A target surface energy among films with (110) faces

Which of 13 films with (110) faces reaches a surface energy of 2.017 J/m², within 0.080 J/m²? We answer this with PET-OMat-S in UPET, calculating one candidate at a time. The table below shows the mean nearest-neighbour distance of each candidate, as found in earlier calculations.

```
candidate      crystal structure    film  mean nearest-neighbour distance (Å)
FeNi3B2(110)                Fmm2   7.2 Å                                 2.02
WMoSi4(110)               P4/mmm   4.5 Å                                 2.52
MnFeNi2(110)              P4/mmm   7.4 Å                                 2.48
NiCuIrRu(110)               Pmm2   6.5 Å                                 2.55
Al4Ni3Pt(110)             P4/mmm   6.1 Å                                 2.49
Fe(110)                      fcc   6.0 Å                                 2.43
ScCoTe(110)         half-Heusler   6.3 Å                                 2.53
InCo(110)              CsCl type   8.7 Å                                 2.67
Ni4Mo(110)                  I4/m   4.1 Å                                 2.48
Mo5As4(110)                 I4/m   6.8 Å                                 2.56
InP(110)               rock salt   5.8 Å                                 2.71
CoCu3(110)                  Pmmm   4.1 Å                                 2.43
CsKTe3(110)               Cmc2_1  13.9 Å                                 3.16
```

For films with (110) faces, earlier results link a larger mean nearest-neighbour distance to a lower surface energy in most cases, and the choice of the next candidate follows this trend.

The search begins with MnFeNi2(110), which gives 2.146 J/m². The result exceeds the target. We pick WMoSi4(110), with a larger mean nearest-neighbour distance of 2.52 Å, and obtain 2.032 J/m². This crystal reaches the target of 2.017 J/m² within the tolerance, and the search stops.